## GeO2 (rutile): setting volume per atom by biaxial strain in the (100) plane

This search looks for the biaxial strain in the (100) plane at which the volume per atom of GeO2 (rutile) comes to 9.44 Å³, to within 0.01 Å³. PBEsol calculations, run in GPAW. We can compute at -0.75, 0, +0.75 and +1.5 %, and at no setting in between.

Run 1: 0 %, result 9.49 Å³.

As stretching a crystal usually gives it more volume, a value that is too high calls for a step toward -0.75 %. That run gives 9.44 Å³.

The target is met within tolerance after two runs. No further runs.